Target: a bulk modulus of 151 GPa, within 5 GPa, among 14 crystals of space group Pm. Candidates are calculated one at a time with PET-MAD-S 1.6 in UPET. Previously calculated volumes per atom of the candidates are as follows.

| candidate | volume per atom (Å³) |
|---|---|
| Al2GaIn2Sb3As2 | 28.74 |
| Ti3VSi4 | 14.30 |
| Si8Ge7C | 19.92 |
| Ca4Cl5F3 | 19.59 |
| Pt3IrSi4 | 14.87 |
| Si3Ge4Pb | 23.85 |
| Zn6TeSe3S2 | 22.55 |
| Si2PbN4 | 12.34 |
| LiAg5Pb2 | 19.77 |
| Mg6AlB3S12 | 18.98 |
| Si5PbN8 | 11.41 |
| AlGa5As3P2N | 19.82 |
| ZnHg3Se2S2 | 26.07 |
| Al3InAs2N2 | 17.29 |

The choice relies on earlier results for crystals of space group Pm: where the volume per atom is larger, the bulk modulus is mostly lower.

First candidate: Mg6AlB3S12. Its bulk modulus is 58 GPa.

The value is too low. Si5PbN8, with a smaller volume per atom of 11.41 Å³, comes next and gives 170 GPa.

A straight line through the last two results puts the target at a volume per atom of about 12.69 Å³. Nearest among those left: Si2PbN4 (12.34 Å³), giving 151 GPa.

With a target of 151 GPa, this crystal meets the criterion, and no further crystals are needed.